**Finding the strain along [001] under uniaxial stress that gives Zr2HfTiO8 (C222) a target band gap**

At which strain along [001] under uniaxial stress does the band gap of Zr2HfTiO8 (C222) reach 3.05 eV, within 0.01 eV? Calculations with PBE in CP2K answer this. Structure relaxation was done separately, with PBEsol. The available settings are -1.6, -0.8, 0, +0.8 and +1.6 %. Runs at other settings are not possible.

At 0 %, the first calculation gives 3.03 eV. This is too low, and one run does not show which way to go, so a second run is made at +1.6 %. It gives 2.97 eV. The last two runs give a linear estimate of about −0.53 %, so the next run is at −0.8 %, the nearest available setting. It gives 3.05 eV. This is within the tolerance, so the search ends.

The complete list of runs, in chronological order, is as follows.

\begin{tabular}{lr}
\hline
strain (\%) & band gap (eV) \\
\hline
0 & 3.03 \\
1.6 & 2.97 \\
-0.8 & 3.05 \\
\hline
\end{tabular}